## Search over biaxial strain in the (0001) plane for a target in-plane stress of HfSe2 (CdI2 type)

Runs with PBE+D3(BJ) in GPAW 26.7.0 were carried out on HfSe2 (CdI2 type) to find the biaxial strain in the (0001) plane that gives an in-plane stress of -2.46 GPa, within 0.20 GPa. The choice of setting is confined to -1.6, -0.8, +0.8 and +1.6 %, as runs cannot be performed anywhere else.

A first run was made at +0.8 %, giving 1.10 GPa. The result so far is too high. Given that more stretching needs more tensile stress, the appropriate next setting is -0.8 %, and the value obtained with it is -1.17 GPa.

A linear estimate from the last two runs places the target near -1.71 %. The closest available setting is -1.6 %, where -2.43 GPa was obtained. The result lies within the tolerance of the target, and no further runs are made. In total, three runs were required.